The question was what biaxial strain in the (001) plane brings the mean nearest-neighbour distance of InN (zinc blende) to 2.1287 Å, give or take 0.0010 Å. I searched for the answer with LDA in CP2K. Runs are possible only at -4.5, -3, -1.5 and 0 %.

My first run, at 0 %, gave 2.1493 Å.

The value so far was too high. Since stretching a crystal usually moves its atoms apart, I knew which side to go to, and the next run at -3 % gave 2.1353 Å.

The last two runs, joined by a straight line, point to about -4.4 %. I went with -4.5 %, the closest I could do, which gave 2.1281 Å.

This meets the target of 2.1287 Å within the tolerance, and I ended the search after three runs.